I wanted to find the share of Pb replaced by Al at which GePb (zinc blende) has a density of states near the Fermi level of 0.21 states/eV per atom (tolerance 0.01 states/eV per atom), so I ran GPAW 26.7.0 with PBEsol at several settings. Any run I do has to be at one of 0, 6.25, 12.5 and 25 %, as no other settings are possible.

At 25 %, the first result was 0.31 states/eV per atom. The value from my first run was too high, and that run had used the last setting available in that direction. That left one side only, so I tried 6.25 % and got 0.18 states/eV per atom. From a linear estimate based on the last two results, the target should lie near 10.6 %. I ran the closest available setting, 12.5 %, and got 0.21 states/eV per atom. This is close enough to 0.21 states/eV per atom, and the search ended with that run.